Which of 10 crystals of three elements has a minimum direct gap of 8.1 eV, within 0.1 eV? We calculate the minimum direct gap with optB88-vdW in VASP 6.6.1, one candidate at a time. We did not relax the structures with the same method. That step was done with PBEsol.

Each candidate comes with a known mean atomic mass, listed here:

| candidate | structure | mean atomic mass (u) |
|---|---|---|
| ScAlO3 | Pnma | 23.99 |
| ZrHf2O6 | P-3m1 | 60.47 |
| Cd2SeS | P3m1 | 83.96 |
| CaSnO3 | R-3 | 41.36 |
| Al2AsP | P3m1 | 39.96 |
| Cd6Te5Se | P3m1 | 115.95 |
| SrSnS3 | R3m | 60.50 |
| W3MoO12 | Pmm2 | 52.47 |
| Hf2GeN4 | P2_1/m | 69.38 |
| NaLi4F5 | I4/mmm | 14.57 |

Among crystals of three elements, a higher mean atomic mass mostly goes with a smaller minimum direct gap, according to earlier results. That helps us pick the next candidate.

We begin with Cd6Te5Se and get 0.4 eV. This is too low, so we go to a crystal with a lower mean atomic mass. That is ScAlO3, with 23.99 u. Its result is 3.6 eV. We are below the target. So we look for a lower mean atomic mass. NaLi4F5, at 14.57 u, gives 8.1 eV. So the search ends here, after three runs. This is the crystal we wanted.